The task is to bring the volume per atom of HfN (NiAs type) to 11.561 Å³, within 0.009 Å³, by changing the strain along [0001] under uniaxial stress. Each run is an r2SCAN calculation in the unnamed plane-wave code. Only a fixed set of settings can be used. These are -2.25, -1.5, -0.75 and 0 %.

At 0 %, the first run gives 11.613 Å³.

So far the result is too high. Because stretching a crystal usually gives it more volume, the next setting is -1.5 %. It gives 11.498 Å³.

A linear estimate puts the target at about -0.68 %. We choose the nearest setting, -0.75 %. The run gives 11.556 Å³.

The value matches 11.561 Å³ within the tolerance, and no further run is needed.